**Mg2ZnCdS4 (I-42m): biaxial strain in the (001) plane for a specified strain normal to the plane**

For Mg2ZnCdS4 (I-42m), the biaxial strain in the (001) plane giving a strain normal to the plane of 1.50 %, within 0.30 %, is located through PET-MAD-S 1.6 calculations in UPET. Calculations can be set up at -2.4, -1.2, +1.2 and +2.4 % and at no other settings.

The search begins at +2.4 %, with a result of -3.52 %. A crystal that is stretched in a plane usually gets thinner across it. As the value is too low, -1.2 % is the next setting to try. It gives 1.67 %. The target is met within the tolerance, which ends the search.